Our task is to find, among 8 crystals of space group I4_1/a that contain oxygen, a crystal with an effective hole mass of 2.384 mₑ, within 0.080 mₑ. Each candidate is calculated in turn with PBEsol, using Quantum ESPRESSO.

The table below gives the minimum direct gap of every candidate, taken from earlier calculations.

| candidate | minimum direct gap (eV) |
|---|---|
| Na2Si2O5 | 4.15 |
| MoPbO4 | 2.69 |
| TlTcO4 | 2.22 |
| SrMoO4 | 3.71 |
| NaReO4 | 3.66 |
| SbAsO4 | 2.39 |
| ZrTiO4 | 3.32 |
| ZrSiO4 | 4.34 |

Earlier results for crystals of space group I4_1/a that contain oxygen show that those with a larger minimum direct gap mostly have a larger effective hole mass, and this guides our choice among the candidates.

We start with Na2Si2O5, whose effective hole mass comes out as 5.687 mₑ. This is too high, so a crystal with a smaller minimum direct gap is chosen next: SbAsO4, with a minimum direct gap of 2.39 eV. It gives 1.021 mₑ. A linear estimate from the last two results places the target near a minimum direct gap of 2.90 eV. Among those left, MoPbO4 comes closest with 2.69 eV, and the calculation gives 1.313 mₑ. The straight line through the two most recent results reaches the target at a minimum direct gap of about 3.79 eV. Choosing the nearest remaining crystal, SrMoO4 with 3.71 eV, we find 2.431 mₑ. The search ends with SrMoO4, whose value of 2.431 mₑ meets the target after four runs.